Here is a search problem. Which of these 11 crystals of space group R3m that contain nitrogen has a Fermi velocity of 4.29 ×10⁵ m/s to within 0.20 ×10⁵ m/s? We answer it with FLEUR MaX-R8.1 at the PBEsol level, one candidate after another.

Each candidate's mean atomic mass is known in advance and listed here.

```
candidate  mean atomic mass (u)
SrEuNF                       68
ZrHfCN                       74
ZrHfN2                       74
ZrHfGeN                      89
HfVCN                        64
TaMoCN                       76
ZrHfNO                       75
ZrTiN2                       42
ZrHfSiN                      78
HfCrNO                       65
HfTiN2                       64
```

Among crystals of space group R3m that contain nitrogen, a higher mean atomic mass has mostly gone with a higher Fermi velocity in earlier results, which tells us where to look.

1. As a first try we take ZrHfNO. The calculated Fermi velocity is 7.06 ×10⁵ m/s.
2. Too high a result points to a lower mean atomic mass, and HfVCN, at 64 u, is calculated next, yielding 4.09 ×10⁵ m/s.

That is close enough. HfVCN gives 4.09 ×10⁵ m/s, and the target of 4.29 ×10⁵ m/s is met after two runs.